### Going through crystals of space group P2/m to match a formation energy

The goal is to find, among 9 crystals of space group P2/m, one with a formation energy of -0.352 eV/atom to within 0.060 eV/atom. We compute the formation energy candidate by candidate, using r2SCAN in VASP 6.6.1. We can write down the volume per atom for each candidate, since earlier calculations already give it:

| candidate | volume per atom (Å³) |
|---|---|
| Pb8Se5S3 | 28.426 |
| Sn3TeSe2 | 28.962 |
| Sn6SeS5 | 24.976 |
| NaSbTeSe | 28.937 |
| Hf3Ti5N8 | 10.339 |
| PtSnSe4 | 24.465 |
| HfGe4SnO8 | 14.428 |
| Sn2Pb2P2BrCl | 27.774 |
| Co2CuPdO4 | 10.035 |

Going by earlier results for crystals of space group P2/m, those whose volume per atom is larger mostly have a formation energy that is higher. That steers the next pick.

The search opens with HfGe4SnO8, with a formation energy of -1.853 eV/atom.

This undershoots. The search turns to Sn3TeSe2, whose volume per atom is larger at 28.962 Å³. The result is -0.340 eV/atom.

Here we have it: this crystal is the one we wanted.